## Which thickness of a film with (11-20) faces gives MgS (wurtzite) the wanted electron affinity

The task was to set the thickness of a film with (11-20) faces so that MgS (wurtzite) had an electron affinity of 2.656 eV, within 0.004 eV. Calculations with r2SCAN+D4 in VASP 6.6.1 answered it. The geometries came from an earlier relaxation with HSE06. The answer had to come from runs at 6, 10.1, 14.1 and 18.1 Å. Those were the only settings allowed.

The first run was at 10.1 Å. It gave 2.622 eV. This was too low. With one run only, the direction was unknown. A run at 18.1 Å gave 2.659 eV. The target was 2.656 eV, and this result fell within the tolerance. The search ended.